One candidate at a time, PET-MAD-S 1.6+D3(BJ) calculations in UPET give the volume per atom of 10 crystals of four elements until one reaches 9.2 Å³, within 0.5 Å³. Each candidate comes with a known mean atomic mass, as follows:

| candidate | mean atomic mass (u) |
|---|---|
| AlGaAg2Se4 (I-4) | 78.5 |
| ScAl2BN4 (Cm) | 20.7 |
| CaZnIN (R3m) | 61.6 |
| ZnCdSeS (Pmc2_1) | 72.2 |
| Bi4Te3Se2S (Pm) | 140.9 |
| AlGa2In3P6 (Cm) | 58.1 |
| InSbTe2Se (Cm) | 114.2 |
| Bi4Te4SeS (C2/m) | 145.7 |
| BiSb3Te3Se3 (Pm) | 119.4 |
| Cu2HgSnTe4 (Fmm2) | 119.6 |

Among crystals of four elements, those with a higher mean atomic mass mostly have a larger volume per atom, according to earlier results. The choice follows that.

CaZnIN comes first, with a volume per atom of 19.1 Å³. Too high. A crystal with a lower mean atomic mass comes next: ScAl2BN4, at 20.7 u. It gives 9.0 Å³. That matches 9.2 Å³ within the tolerance, so this is the crystal.